Which of 12 crystals that contain cadmium has a minimum direct gap of 1.13 eV, within 0.08 eV? To answer this, the minimum direct gap is computed for each candidate in turn, with PBE in VASP.

Earlier calculations give the following values of volume per atom for the candidates.

| candidate | structure | volume per atom (Å³) |
|---|---|---|
| ZrCdSeC | P3m1 | 23.41 |
| CdPb3S4 | R-3m | 25.40 |
| Zn5CdSe2S4 | P3m1 | 22.24 |
| Zn3Cd4Te6Se | R3m | 32.39 |
| Zn2CdSnO4 | P1 | 14.85 |
| ZnBe10CdO12 | P1 | 8.11 |
| Mg2ZnCdS4 | Cm | 23.07 |
| ZnCd3HgTe4Se | C222 | 33.59 |
| Zn3CdTeSe3 | Pmm2 | 26.53 |
| Be2Cd3S5 | R3m | 21.15 |
| TiCdSbN | P3m1 | 23.38 |
| MgCd2HgSe4 | Amm2 | 29.30 |

The choice was guided by a trend found in earlier results for crystals that contain cadmium: where the volume per atom is larger, the minimum direct gap is mostly smaller.

ZnCd3HgTe4Se is calculated first and gives 0.23 eV.

The result lies below the target, so Zn3CdTeSe3, whose volume per atom is smaller at 26.53 Å³, is calculated next. It yields 0.70 eV.

The straight line through the two latest results indicates a volume per atom of about 20.07 Å³. Among those left, Be2Cd3S5, at 21.15 Å³, is nearest. It yields 1.61 eV.

From the last two results, a linear estimate gives a volume per atom of roughly 23.99 Å³. The nearest remaining candidate, ZrCdSeC, has 23.41 Å³ and gives 1.12 eV.

This crystal is therefore the one sought.